For TiClO (Pmmn), I'm looking for the strain along [010] under uniaxial stress that gives a volume per atom of 15.961 Å³ ± 0.008 Å³, using r2SCAN+D3(BJ) in VASP. For this check, the available settings are -2.25, -1.5, -0.75 and 0 %, so the answer has to come from one of those.

Starting point 0 %, result 16.024 Å³. The value so far is too high. Since stretching a crystal usually gives it more volume, the next run goes to -1.5 %, which gives 15.909 Å³. Drawing a straight line through the last two results puts the target near -0.82 %. I ran the nearest setting, -0.75 %, and got 15.959 Å³. Good enough. The search ends here, after three runs in total.